# Finding the biaxial strain in the (100) plane that gives Hf5Nb3C8 (P4/mmm) a chosen strain normal to the plane

Our question is at what biaxial strain in the (100) plane the strain normal to the plane of Hf5Nb3C8 (P4/mmm) reaches −0.44 %, allowing a tolerance of 0.08 %. To answer it, we run calculations with PET-MAD-S 1.6 in UPET. Only -1.5, -0.75, +0.75 and +1.5 % are available as settings for the runs, and any answer must be chosen from among them.

Our first calculation, at +1.5 %, yields −0.80 %.

Because the current value is too low, we need to push it the other way. Here a basic physical fact helps: a crystal that is stretched in a plane usually gets thinner across it. Following it, we choose −0.75 % and obtain 0.42 %.

If we draw a straight line through the two most recent results, it meets the target near +0.84 %. We therefore run at +0.75 %, the closest available setting, and get −0.41 %.

This is close enough to −0.44 % to count as a match, so no further runs are needed. In total we made three runs.

All the runs from this walk-through are gathered in the next table, listed from first to last.

| strain (%) | normal strain (%) |
|---|---|
| 1.5 | −0.80 |
| −0.75 | 0.42 |
| 0.75 | −0.41 |